## Which of the films with (001) faces that contain sulfur has the electron affinity I need

Which of these 9 films with (001) faces that contain sulfur has an electron affinity of 3.0 eV, within 0.1 eV? I calculated the electron affinity with LAK in VASP, one candidate at a time. The crystal structures were relaxed with PBEsol before these calculations. Earlier calculations already give the band gap for all candidates. Here they are:

```
candidate	crystal structure	film	band gap (eV)
Sr3Zn2S5(001)	–	15 Å, Zn at the surface	0.8
Sr3Cd2S5(001)	–	15 Å, Cd at the surface	1.1
BaSeS3(001)	P2_1/m	13.6 Å	1.6
SnS2(001)	Fd-3m	10.4 Å	1.4
CdS(001)	rock salt	13.6 Å	0.8
Sr3Pb2S5(001)	–	15 Å, Pb at the surface	1.8
PbS(001)	rock salt	5.9 Å	2.1
Ge3Sn3S4O8(001)	–	8 Å, S at the surface	1.0
SrS(001)	–	15 Å, Sr at the surface	3.1
```

The choice follows a trend seen earlier among films with (001) faces that contain sulfur, where a larger band gap mostly goes with a smaller electron affinity.

The search starts at PbS(001), whose electron affinity is 2.4 eV. Since the result is below the target, I picked Sr3Pb2S5(001), with a smaller band gap of 1.8 eV. Its result is 3.0 eV. This is the crystal I was looking for, so the search ends here.